Our goal is a mean nearest-neighbour distance of 2.2966 Å, within 0.0100 Å, among 11 crystals that contain platinum. We compute the mean nearest-neighbour distance of one candidate after another with LDA in SIESTA 5.4.2.

For each candidate, the table gives the known mean atomic mass.

| candidate | structure | mean atomic mass (u) |
|---|---|---|
| TaPt3Se7S | P3m1 | 112.6 |
| Ag3Pt3Si2 | Pmmm | 120.6 |
| Zn3Pt3Si2 | Pmmm | 104.7 |
| HfPtS4 | C2/m | 83.6 |
| Pt2Te3S | P3m1 | 134.2 |
| PtIr3Si3Ge | Pm | 116.1 |
| NiPtSi2 | Pmn2_1 | 77.5 |
| PtSnS4 | P2/m | 73.7 |
| FeNiPt | P3m1 | 103.2 |
| Co6NiPtSi8 | R3 | 52.0 |
| Pt3TeSe5 | P3m1 | 123.1 |

Among crystals that contain platinum, a higher mean atomic mass mostly goes with a larger mean nearest-neighbour distance, according to earlier results. This guides our next pick.

The first candidate is FeNiPt. It gives 2.4811 Å.

Since the value lies above the target, we move to a lower mean atomic mass and take PtSnS4, at 73.7 u. It yields 2.4176 Å.

We need a lower value, so we choose Co6NiPtSi8, with a lower mean atomic mass of 52.0 u. Its result is 2.2960 Å.

This crystal meets the requirement, and we end the search.